Here the candidates are 10 crystals that contain zinc, and the target is a band gap of 0.36 eV within 0.05 eV. We compute it with LDA in VASP 6.6.1 for one crystal at a time. Each crystal structure was first relaxed with r2SCAN, and the calculations started from these geometries. The mean atomic mass is already known for every candidate and is listed below.

```
candidate    structure  mean atomic mass (u)
SrZn2N2          P-3m1                    49
HfZnBi          P4/mmm                   151
ZnCd2Te2Se        Imm2                   104
ZnGa2GeN4        I-42m                    42
MgZn2N2          P-3m1                    37
Zn4TeSe2S        I-42m                    72
ZnSn2O3           C2/m                    58
V2Zn5In           C222                    68
Zn4SiPb3As8         C2                    94
Zn2SeS            R-3m                    60
```

Earlier results for crystals that contain zinc show that those with a higher mean atomic mass mostly have a smaller band gap. We use this to decide which candidate to try next.

We start with ZnGa2GeN4 and obtain 1.73 eV.

The value exceeds the target. Next is ZnCd2Te2Se, with a higher mean atomic mass, namely 104 u. The calculation gives 0.35 eV.

This is the crystal that meets the target of 0.36 eV, so the search is complete.